The strain along [001] under uniaxial stress at which MgGeP2 (I-42d) reaches the target volume per atom

The aim is to find the strain along [001] under uniaxial stress at which MgGeP2 (I-42d) has a volume per atom of 21.86 Å³, to within 0.01 Å³. Each run uses LDA in SIESTA. Only the settings 0, +0.8, +1.6 and +2.4 % can be computed.

A first calculation at 0 % yields 21.76 Å³. The value so far is too low. Since stretching a crystal usually gives it more volume, the next setting is +0.8 %. It gives 21.81 Å³. A straight line through the last two runs reaches the target at about +1.60 %. The nearest available setting is +1.6 %, which gives 21.86 Å³. With the target at 21.86 Å³, the result falls within the tolerance. The search therefore stops.